Calculations with PET-OMat-S in UPET 0.3.1 are used to find which of 14 crystals that contain tantalum reaches an elastic constant C11 of 194.2 GPa, within 20.0 GPa. We go through the candidates one by one. For every candidate, the volume per atom is already known from earlier calculations. Here they are.

```
candidate              volume per atom (Å³)
TaSi2C3 (I-4m2)                        11.7
TaCoSn (half-Heusler)                  17.7
Ta2Cu3 (I4/mmm)                        14.4
Ta2NbGe3 (P-3m1)                       18.3
Ta2WN3 (P-6m2)                         10.8
Ta3Nb4Ru7 (P4mm)                       16.2
TaNbCN (P4/mmm)                        11.1
Sr2TaVO6 (P4/mmm)                      13.0
Ta3V8W (R3m)                           14.9
TiTa2Nb2N5 (P-6m2)                     10.8
BaTaAl4Au4 (P4mm)                      20.2
TiTa2WC2N2 (P3m1)                      10.9
Zr2TaSi2 (P4/mbm)                      17.7
TiTa6 (R-3)                            18.1
```

We can make use of earlier results for crystals that contain tantalum. In those, the volume per atom and the elastic constant C11 mostly move in opposite directions, so a larger volume per atom points to a lower elastic constant C11.

First in line is TiTa2Nb2N5. The calculated elastic constant C11 is 580.9 GPa.

The value is above the target. We therefore choose BaTaAl4Au4, which has a larger volume per atom of 20.2 Å³, and obtain 103.6 GPa.

From the last two points, a straight line gives a volume per atom of about 18.4 Å³ for the target. We pick Ta2NbGe3, whose volume per atom of 18.3 Å³ is nearest, and obtain 199.5 GPa.

This is within the tolerance of the target, so this crystal is the one we were looking for.